Band gap of CsSnIBr2 (P4/mmm) as a function of strain along [110] under uniaxial stress

The question addressed here is at which strain along [110] under uniaxial stress the band gap of CsSnIBr2 (P4/mmm) comes to 0.274 eV within 0.006 eV. Calculations with LDA in FLEUR provide the answer. The calculations start from structures that had already been relaxed with r2SCAN. Calculations are available only at the settings -2, -1, 0, +1 and +2 %.

A first calculation at 0 % yields 0.299 eV. As the value exceeds the target and the direction of change is not yet known, a further run at −2 % is made. It yields 0.247 eV.

A straight line through the last two runs reaches the target at about −1.0 %. The nearest available setting is −1 %, which gives 0.271 eV. This value lies within the tolerance of the target, so the search stops here.